This search looks for the biaxial strain in the (100) plane that brings the density of InTlTe2 (I4/mcm) to 6.825 g/cm³ within 0.010 g/cm³. All runs use PET-OMat-S in UPET. The available settings were limited to -3, -2, -1 and 0 %.

Starting at -1 %, the calculation gives 6.909 g/cm³. The value so far is too high. Since stretching a crystal usually lowers its density, the next setting is 0 %, which gives 6.831 g/cm³. This is within the tolerance, and the search ends after two runs.